Tuning the minimum direct gap of NbSi2BiO8 (I-4m2) through the strain along [001] under uniaxial stress

The strain along [001] under uniaxial stress is varied until the minimum direct gap of NbSi2BiO8 (I-4m2) lies within 0.01 eV of 1.05 eV. The minimum direct gap is obtained with PBE in VASP 6.6.1. Only the settings 0, +0.75, +1.5 and +2.25 % are available for calculation.

The first run, at 0 %, gives 1.09 eV. A value that is too high at the end of the range leaves only one direction open. This was the case for the first run. The next run used +1.5 %. The calculation gave 0.98 eV. A straight line through the last two runs reaches the target at about +0.55 %. The nearest available setting is +0.75 %, which gives 1.03 eV. Between 0 % and +0.75 % there is no further setting to try. The results for these two settings enclose the target of 1.05 eV. Neither is close enough to it. The best available choice is +0.75 %, which gives 1.03 eV. A linear estimate puts the target at about +0.50 %.